We determine the biaxial strain in the (001) plane at which the volume per atom of SrCaTaGaO6 (I-4) reaches 11.859 Å³ within 0.030 Å³, using PBEsol calculations in VASP 6.6.1. Within this study, simulations are restricted to 0, +1.2, +2.4 and +3.6 %.

A first calculation at +2.4 % returns 12.217 Å³.
At this stage the result is too high. It is known that stretching a crystal usually gives it more volume. The search therefore moves to 0 %, which yields 11.864 Å³.
This lies within the tolerance of the target, so the search ends after two runs.